Which of 8 crystals that contain arsenic has an effective hole mass of 0.113 mₑ, within 0.010 mₑ? We calculate the effective hole mass for one candidate at a time, with MS0 in VASP. The table below shows the band gap for each candidate, taken from earlier calculations.

| candidate | structure | band gap (eV) |
|---|---|---|
| Sc2AgAsSe2 | I-4m2 | 1.3 |
| Al3AsP2 | Imm2 | 2.0 |
| Ga3SbAsP | Imm2 | 0.6 |
| Al3SbAsP | Imm2 | 1.6 |
| B3SbAsP | Imm2 | 1.0 |
| TiIrAs | half-Heusler | 0.8 |
| In3AsP2 | Imm2 | 0.6 |
| Al2AgAsSe2 | I-4m2 | 1.4 |

Earlier results for crystals that contain arsenic show that those with a larger band gap mostly have a larger effective hole mass. We use this to guide the choice.

1. Candidate one is TiIrAs. The calculation gives 0.375 mₑ.
2. This is too high. So we pick a crystal with a smaller band gap: Ga3SbAsP, with 0.6 eV. It gives 0.107 mₑ.

Target met: Ga3SbAsP yields 0.107 mₑ. This takes two runs.